At what pressure does the lattice parameter b of SiGeC (Ima2) come to 5.251 Å, within a tolerance of 0.020 Å? Calculations with PBEsol in SIESTA are used to find out. For this question the available runs cover 0, 3, 6 and 9 GPa only.

The opening run is made at 0 GPa and comes out at 5.303 Å.

So far the result is too high. It is known that pressure usually shortens the lattice parameters, so 6 GPa is the natural next step, and it gives 5.065 Å.

The target lies between the results at 0 GPa and 6 GPa, so the next run is at 3 GPa, between the two, and gives 5.185 Å.

Between the neighbouring settings 0 GPa and 3 GPa the result passes the target of 5.251 Å, but neither of them lands within the tolerance. The best available is 0 GPa, which gives 5.303 Å, and a straight line drawn between the two results meets the target at about 1.3 GPa.